# Screening of crystals of space group P4_2/mnm by longitudinal speed of sound

Of 12 crystals of space group P4_2/mnm, the one whose longitudinal speed of sound equals 7.11 km/s to within 0.20 km/s is to be identified. Calculations are done singly, with r2SCAN using VASP. From previous calculations, the following values of the volume per atom are known for the candidates.

| candidate | volume per atom (Å³) |
|---|---|
| GaP | 21.3 |
| FeF2 | 12.0 |
| InP | 27.1 |
| GaN | 12.0 |
| NiF2 | 11.0 |
| AlN | 10.8 |
| SnO2 | 12.1 |
| HfO2 | 12.4 |
| GeO2 | 9.3 |
| Ge | 26.0 |
| MnF2 | 13.0 |
| BeO | 7.1 |

For crystals of space group P4_2/mnm, previous results indicate that the longitudinal speed of sound is mostly lower when the volume per atom is larger. This is used to order the candidates.

The search began with Ge. Its longitudinal speed of sound came out as 4.87 km/s. The value lies below the target. The next calculation was for GaP, which has a smaller volume per atom (21.3 Å³), and the result was 5.94 km/s. Too low. Following the rule of thumb, MnF2 was chosen next for its smaller volume per atom of 13.0 Å³, and it gave 5.94 km/s. As the value is too low, the search moved to a smaller volume per atom, choosing AlN (10.8 Å³). The calculation gave 10.46 km/s. The straight line through the two latest results met the target at a volume per atom of about 12.4 Å³, and HfO2, at 12.4 Å³, was the nearest candidate left. It gave 6.41 km/s. Drawing a straight line through the previous two results pointed to a volume per atom of about 12.1 Å³. Among those left, SnO2 (12.1 Å³) was closest. Its result was 7.10 km/s. The result matches the target of 7.11 km/s, so this is the crystal that was looked for. The search took six runs.